A target work function among films with (110) faces that contain sulfur

Target: a work function of 3.429 eV, with a tolerance of 0.090 eV, from a pool of 8 films with (110) faces that contain sulfur. We calculate candidates one by one with r2SCAN in the unnamed plane-wave code.

Earlier calculations provide the mean nearest-neighbour distance for every candidate, listed in the following table.

| candidate | crystal structure | film | mean nearest-neighbour distance (Å) |
|---|---|---|---|
| CoMo2S4(110) | C2/m | 9.2 Å | 2.29 |
| Sc6As2S(110) | C2/m | 14.1 Å | 2.62 |
| ThS(110) | rock salt | 6.0 Å | 2.80 |
| CeS(110) | rock salt | 10.1 Å | 2.80 |
| W3SO5(110) | – | 10 Å, S at the surface | 2.00 |
| MgHgS2(110) | P4/mmm | 16.3 Å | 2.64 |
| PtS2(110) | Pa-3 | 10.3 Å | 2.27 |
| Pd4As4Se3S(110) | – | 9 Å, S at the surface | 2.38 |

Earlier results for films with (110) faces that contain sulfur show that those with a larger mean nearest-neighbour distance mostly have a smaller work function. We use this to choose the next candidate.

1. For CeS(110), the first candidate, the work function is 2.344 eV.
2. Below the target, so a smaller mean nearest-neighbour distance is next: Sc6As2S(110) with 2.62 Å. Result: 3.423 eV.

This is the crystal we were after, found after two runs.